For MgZnCd2S4 (Pm), the biaxial strain in the (001) plane is sought at which the mean nearest-neighbour distance equals 2.428 Å to within 0.001 Å. The runs were made in VASP 6.6.1 with PBEsol. Only the settings -1.2, 0, +1.2 and +2.4 % are available for the runs.

A first run was made at 0 %, giving 2.407 Å. It is known that stretching a crystal usually moves its atoms apart. As the current value is too low, +2.4 % is chosen for the next run, and a value of 2.427 Å is obtained. The tolerance is met, so the search is ended here.